The density of Nb (bcc) as a function of biaxial strain in the (001) plane, and where it hits the target

The aim is to find the biaxial strain in the (001) plane at which Nb (bcc) has a density of 8.142 g/cm³, to within 0.020 g/cm³. The runs use GFN1-xTB in tblite 0.8.0. We can only run the calculations at -3, -1.5, 0 and +1.5 %.

First setting: 0 %. Result: 8.076 g/cm³. Because stretching a crystal usually lowers its density and the current value is too low, the next setting to try is −1.5 %. This yields 8.186 g/cm³. Neither −1.5 % nor 0 % gives a result within the tolerance, although the target of 8.142 g/cm³ lies between them and they are neighbours. The better of the two is −1.5 % with 8.186 g/cm³. A straight line through both results crosses the target near −0.9 %.